We determine the pressure at which the lattice parameter c of Sb4Te5Se (Cm) reaches 8.7919 Å within 0.0500 Å, using PET-OMat-S+D3(BJ) calculations in UPET. Calculations are available only at the following settings: 0, 2, 4 and 8 GPa.

The first setting, 0 GPa, yields 9.7425 Å. It is known that pressure usually shortens the lattice parameters. As the value so far is too high, the search moves to 2 GPa, which gives 9.2194 Å. From a straight line through the last two runs, the target lies at about 3.6 GPa. The run at 4 GPa, the closest available setting, gives 8.9416 Å. Proceeding in the same direction to 8 GPa gives 8.7728 Å. The target is met at 8 GPa with 8.7728 Å, after four runs in total. By interpolation, the setting for a value of exactly 8.7919 Å is approximately 7.55 GPa.